Picking a crystal by its transverse speed of sound among crystals that contain magnesium

We search 12 crystals that contain magnesium for a transverse speed of sound of 4.943 km/s, within 0.090 km/s, calculating one candidate after another with MACE-MPA-0 in MACE.

Earlier calculations provide the mean nearest-neighbour distance for every candidate, listed in the following table.

```
candidate      structure  mean nearest-neighbour distance (Å)
Mg4Zn3O7            R-3m                                 2.13
MgCdSi2As2P2         P-4                                 2.39
LiMg2Zn          Heusler                                 2.86
MgAl4CuO8          F-43m                                 1.94
Mg3ZnCd2O6            Pm                                 2.03
Mg2SiGeO6             R3                                 1.87
Mg3Se2S           Cmc2_1                                 2.52
CaMgZr2P4         P4/mmm                                 2.68
Mg2ZrHf2TiO10         Cm                                 2.00
Mg3CdSiSnO8          R3m                                 1.91
MgZn2HgTe4         P-4m2                                 2.74
Mg4CdO5             R-3m                                 2.16
```

For crystals that contain magnesium, earlier results point to a pattern: when the mean nearest-neighbour distance is larger, the transverse speed of sound is mostly lower. We choose candidates with that in mind.

The first candidate is Mg3CdSiSnO8, and its transverse speed of sound comes out as 3.632 km/s. Since that is too low, we choose Mg2SiGeO6, with a smaller mean nearest-neighbour distance of 1.87 Å, and obtain 4.975 km/s. That is close enough to 4.943 km/s. This crystal is the answer, and the search took two runs.